At which strain along [0001] under uniaxial stress does the Fermi velocity of Li (hcp) come to 7.602 ×10⁵ m/s, within 0.002 ×10⁵ m/s? The question is addressed by calculations with PBEsol, carried out in Elk. Runs can be carried out at -3, -1.5, 0, +1.5 and +3 %, and at no other settings.

At 0 %, the initial calculation yields 7.657 ×10⁵ m/s. Because the value exceeds the target and one run gives no direction, the next calculation is made at −1.5 %, with the result 7.603 ×10⁵ m/s. In total two runs were needed, as this result falls within the tolerance.